# Which of the crystals that contain tin has the wanted maximum zone-centre phonon frequency without LO shift

Among 9 crystals that contain tin, one is wanted with a maximum zone-centre phonon frequency without LO shift of 352 cm⁻¹, give or take 30 cm⁻¹. The maximum zone-centre phonon frequency without LO shift comes from TPSS calculations in VASP, run for one candidate at a time. From earlier calculations, the candidates have the following values of mean nearest-neighbour distance.

\begin{tabular}{lrr}
\hline
candidate & structure & mean nearest-neighbour distance (Å) \\
\hline
LaSn3 & Cu3Au type & 3.3773 \\
SiSn & R-3m & 2.4871 \\
HfSnO3 & cubic perovskite & 2.2294 \\
SnSiO4 & Pc & 1.7429 \\
Mg2Sn & antifluorite & 2.9362 \\
MgAgSn & half-Heusler & 2.8148 \\
SiSn & wurtzite & 2.6182 \\
Hg2Sn & antifluorite & 3.0270 \\
GeSnO4 & Cmmm & 1.9487 \\
\hline
\end{tabular}

Among crystals that contain tin, a larger mean nearest-neighbour distance has mostly gone with a lower maximum zone-centre phonon frequency without LO shift in earlier results. That is a useful guide for picking the next candidate.

The first crystal calculated is SnSiO4. Its maximum zone-centre phonon frequency without LO shift is 1071 cm⁻¹. Since the result is above the target, a crystal with a larger mean nearest-neighbour distance comes next. Mg2Sn, at 2.9362 Å, gives 216 cm⁻¹. A straight line through the last two results puts the target at a mean nearest-neighbour distance of about 2.7464 Å. Of the candidates left, MgAgSn comes nearest, at 2.8148 Å, and gives 193 cm⁻¹. With MgAgSn, the result went the wrong way. The mean nearest-neighbour distance alone does not decide the outcome, and the search carries on. Since the result is below the target, a crystal with a smaller mean nearest-neighbour distance comes next. SiSn (wurtzite), at 2.6182 Å, gives 341 cm⁻¹. That is close enough to 352 cm⁻¹, which makes this the crystal the search was after.